# Worked problem: a target elastic constant C13 among crystals of space group P-3m1

Problem: which of 11 crystals of space group P-3m1 has an elastic constant C13 of 23 GPa, within 4 GPa? The elastic constant C13 is calculated with PET-OMat-S in UPET, one candidate at a time. For each candidate, earlier calculations provide the mean nearest-neighbour distance:

```
candidate    mean nearest-neighbour distance (Å)
Au3Pd4Sn2                                  2.714
ScTiAl2O6                                  1.923
Co3Ni2Ir                                   2.499
MnMoP2                                     2.356
LiAg2                                      2.766
Mn3Al2Co6Sb                                2.455
K4PdPtC4                                   2.127
Co2PdSi6                                   2.311
SrZn2Si2                                   2.630
BaCaLi2As2                                 2.849
Zr5TaSi2C4                                 2.379
```

Earlier results for crystals of space group P-3m1 show that those with a larger mean nearest-neighbour distance mostly have a lower elastic constant C13. This guides the choice of the next candidate.

1. Starting with SrZn2Si2, the result is 40 GPa.
2. Above the target: a larger mean nearest-neighbour distance is needed, and Au3Pd4Sn2, at 2.714 Å, gives 78 GPa.
3. With Au3Pd4Sn2, the result moved away from the target, which the rule of thumb did not predict. Mean nearest-neighbour distance is not everything, and the search continues. Since the value is too high, the search moves to a larger mean nearest-neighbour distance. The choice is BaCaLi2As2 (2.849 Å), which gives 24 GPa.

BaCaLi2As2 meets the target with 24 GPa, after three runs.